Here we look for a biaxial strain in the (001) plane that brings the in-plane stress of GaNi2Bi (Pmn2_1) to 1.66 GPa. The tolerance is 0.10 GPa. The runs use PBE in VASP 6.6.1. Keep the available settings in mind. They are -1.6, -0.8, +0.8 and +1.6 %, and nothing in between.

Our first setting is -1.6 %. It gives -1.26 GPa. The last value was too low. Since more stretching needs more tensile stress, the right move is toward +0.8 %. The result there is 0.84 GPa. A straight line through the last two runs reaches the target at about +1.74 %. The nearest available setting is +1.6 %. It gives 1.70 GPa. Good, that is within the tolerance. No more runs are needed.